The aim is to find, among 10 crystals that contain tungsten, one with an effective hole mass of 1.315 mₑ (tolerance 0.020 mₑ). Each candidate is calculated in turn with LDA in PySCF 2.15.1. Relaxation of the structures was done earlier with rev-vdW-DF2. From earlier calculations, the candidates have the following minimum direct gaps:

| candidate | structure | minimum direct gap (eV) |
|---|---|---|
| WMo3Te3Se5 | P3m1 | 0.65 |
| W4Te7S | Pm | 0.71 |
| WMoS4 | P-6m2 | 1.47 |
| W2TeSe3 | Pmn2_1 | 1.02 |
| W3MoS8 | Pmm2 | 1.35 |
| WMo3S8 | Pmm2 | 1.47 |
| WS2 | R3m | 1.95 |
| WSe2 | P6_3/mmc | 1.55 |
| W4Te7Se | P3m1 | 0.66 |
| WMoSe4 | P-6m2 | 1.26 |

The choice is guided by earlier results for crystals that contain tungsten: where the minimum direct gap is larger, the effective hole mass is mostly smaller. The first candidate is WS2, with an effective hole mass of 0.633 mₑ. Since the value is too low, we pick W4Te7S with its smaller minimum direct gap (0.71 eV) and obtain 1.311 mₑ. That is within tolerance. This crystal is the one looked for, and the search ends.